Target: an energy above the undeformed crystal of 3.3 meV/atom for Cu2ZnSnS4 (I-4), within 0.3 meV/atom. Setting: uniaxial strain along z. Method: PBEsol in the unnamed code. Calculations are available only at -3, -2.25, -1.5 and -0.75 %.

Run one uses -0.75 % and gives 0.4 meV/atom.

The value so far is too low. Since the energy rises as the crystal is deformed further, the next run uses -2.25 %. It gives 3.3 meV/atom.

The target is reached within the tolerance. In total, two runs were made.